At which biaxial strain in the (100) plane does the density of TiSnS4 (Cm) reach 3.87 g/cm³, to within 0.01 g/cm³? We answer this with r2SCAN+D3(BJ) calculations in VASP. Only the settings -3, -2, -1 and 0 % are available for runs.

Our first run is at 0 %. It yields 3.82 g/cm³. Our value is too low. It is known that stretching a crystal usually lowers its density. Following that, we try -2 % and obtain 3.92 g/cm³. A linear estimate from the last two runs puts the target near -1.0 %. We run at -1 %, the closest setting available, and get 3.87 g/cm³. This is within the tolerance, so the search ends here.

The table below lists every run described above, in the order in which it was made.

| strain (%) | density (g/cm³) |
|---|---|
| 0 | 3.82 |
| -2 | 3.92 |
| -1 | 3.87 |